This page records a search among 11 crystals that contain ruthenium for a density of states near the Fermi level of 0.94 states/eV per atom (tolerance 0.03 states/eV per atom). Each candidate was calculated individually with WC as implemented in FLEUR MaX-R8.1. The crystal structures used here had previously been relaxed with PBEsol. The following table gives the previously known mean atomic mass for every candidate.

```
candidate          mean atomic mass (u)
MgZrInRu (P4mm)                   82.85
NbAlRu2 (P4/mmm)                  80.51
Co2RuSi6 (Immm)                   43.05
HfNiRu2Si4 (Pm)                   68.96
RuMo (P-3m1)                      98.51
PtRu3 (R-3m)                     124.57
RuO2 (rutile)                     44.36
NbAlRu2 (Heusler)                 80.51
HfNiRuSi2 (I-4m2)                 78.88
RuW (R-3m)                       142.45
Al4CoNiRu2 (R-3m)                 53.46
```

The selection is guided by earlier results for crystals that contain ruthenium: in these, a higher mean atomic mass mostly goes with a higher density of states near the Fermi level.

1. The search begins with Co2RuSi6, which gives 0.44 states/eV per atom.
2. To raise the result, a candidate with a higher mean atomic mass is needed. MgZrInRu, at 82.85 u, gives 0.52 states/eV per atom.
3. The next candidate is RuW, selected for its higher mean atomic mass of 142.45 u, since the previous value was too low. Its result is 0.93 states/eV per atom.

This is the crystal that was looked for, and the search concludes after three runs.